Which of 10 crystals of space group Pmmn that contain sulfur had a band gap of 2.115 eV, within 0.080 eV? To find out, we calculated the band gap of one candidate at a time, using PBEsol in VASP.

Before starting, we collected the formation energy of every candidate from earlier calculations, as shown in the following table.

```
candidate	formation energy (eV/atom)
CaZnS2	-1.3183
Cd2SeS	-0.4946
Pb2SeS	-0.5383
ZnPbS2	-0.4859
HfSnS4	-0.8893
Na4SeS	-1.0497
CdPbS2	-0.5249
Zn2SeS	-0.4686
Hg2SeS	-0.0756
V2SeS	-0.8524
```

Among crystals of space group Pmmn that contain sulfur, a higher formation energy had mostly gone together with a smaller band gap in earlier results. This pattern helped us decide which candidate to try.

The first candidate was ZnPbS2, and its band gap came out as 0.306 eV. Too low. We moved to a crystal with a lower formation energy and chose CaZnS2, at -1.3183 eV/atom. Its result was 2.135 eV. The value lay within the tolerance, so this crystal was the one, and the search was complete after two runs.